The search concerns 8 point defects in crystals that contain molybdenum, and the goal is a change in volume per atom of 2.8 %, within 0.1 %. With SevenNet-0+D3(BJ) in SevenNet, the candidates are calculated one at a time.

For every candidate the distance to the site's neighbours is already known from earlier calculations. The table below collects these values.

```
candidate,crystal structure,defect,mean distance to neighbours (Å)
Mo2Se3S,P3m1,"Cl-doped, cell of 24 atoms",2.519
Mo2TeSe3,P3m1,"In-doped, cell of 24 atoms",2.830
MoSe2,P6_3/mmc,25% La,2.953
Mo4Se3S5,P3m1,"Sb-doped, cell of 36 atoms",2.713
W2Mo2SeS7,P3m1,16.7% V,2.413
MoTeSe,P-6m2,"Sb-doped, cell of 24 atoms",2.702
WMoTe2SeS,Cm,"Ta-doped, cell of 24 atoms",2.660
WMo3S8,Pmm2,"P-doped, cell of 24 atoms",2.433
```

Earlier results for point defects in crystals that contain molybdenum show that those with a larger distance to the site's neighbours mostly have a larger change in volume per atom. This trend guides the choice of candidates.

We begin with Ta-doped WMoTe2SeS, which gives 0.3 %.

Since the value falls short of the target, the search moves to In-doped Mo2TeSe3, whose distance to the site's neighbours of 2.830 Å is larger. Its result is 2.5 %.

Below the target as it is, this result calls for a crystal with a larger distance to the site's neighbours. The choice falls on MoSe2 with 25% La, with 2.953 Å, which gives 10.4 %.

In this case the search yields no crystal that meets the requirement. According to the calculations and the rule that directed the choice of candidates, the distance to the site's neighbours sought lies between 2.830 Å and 2.953 Å. None of the untried crystals has a value there. The closest of the results, 2.5 %, was obtained for In-doped Mo2TeSe3 in the course of three runs.